## Screening crystals that contain zinc for a set transverse speed of sound

Among 16 crystals that contain zinc, we are looking for one whose transverse speed of sound is 3.94 km/s, to within 0.10 km/s. Each candidate is calculated in turn with MACE-MPA-0+D3(BJ) in MACE 0.3.16. Earlier calculations provide the mean nearest-neighbour distance of every candidate, as listed here.

```
candidate        structure  mean nearest-neighbour distance (Å)
ZnHgSe2             P6_3mc                                 2.51
ScZn2Ga3O8            R-3m                                 2.01
ZrZnAl2N4               Pm                                 1.93
ZnWO4                F-43m                                 1.83
Hf2Zn2GeO8            C2/m                                 1.97
Mg3ZnSi2Ge2O12          P1                                 1.76
ZnAl4CdO8            F-43m                                 1.94
Mg2Zn3CdO6              Cm                                 1.99
Na4TiZn2SnSe6S2         Cm                                 2.50
MgZn2GaInO6             Pm                                 1.98
Zn3Be2HgS6            P3m1                                 2.24
HgZnTe2             P6_3mc                                 2.70
Mg5Zn2O7              C2/m                                 2.10
Mg5ZnHg2Te4S4           P1                                 2.54
ZnCd2Te2S             P3m1                                 2.64
Mg3Zn2Se5           I4/mmm                                 2.68
```

Earlier results show that, for crystals that contain zinc, the transverse speed of sound is mostly lower where the mean nearest-neighbour distance is larger. This is the rule we use to pick candidates.

Starting with ScZn2Ga3O8, we find a transverse speed of sound of 3.56 km/s. Too low. The next candidate should have a smaller mean nearest-neighbour distance, so we pick ZrZnAl2N4, with 1.93 Å, and get 3.91 km/s. This is the crystal we were looking for.